Which of 12 crystals that contain molybdenum has a minimum direct gap of 1.7 eV, within 0.1 eV? To answer this, PBE+rVV10L calculations in VASP were run for one candidate at a time.

The volume per atom of each candidate was known from earlier calculations and is listed below.

```
candidate	structure	volume per atom (Å³)
MoTeSe	P-3m1	23.112
WMoTe4	P-6m2	25.496
MoSeS	P-6m2	19.446
MoSeS	R3m	19.380
WMoSe4	P-6m2	20.840
Mo2TeSe3	P3m1	21.872
WMoS4	P-6m2	18.304
MoTeS	R3m	21.419
Mo2Te3Se	P3m1	24.227
Cd2WMoO8	P2	12.811
MoS2	P6_3/mmc	18.179
Mo2TeSeS2	P3m1	20.521
```

Earlier results for crystals that contain molybdenum showed that those with a larger volume per atom mostly had a smaller minimum direct gap. This trend guided the choice of candidates.

First, Mo2TeSeS2 was calculated. Its minimum direct gap came out as 1.2 eV.

Below target, so the search moved to a smaller volume per atom: MoS2 (18.179 Å³) gave 1.7 eV.

It matched 1.7 eV within the tolerance, which identified it as the crystal looked for. The search took two runs.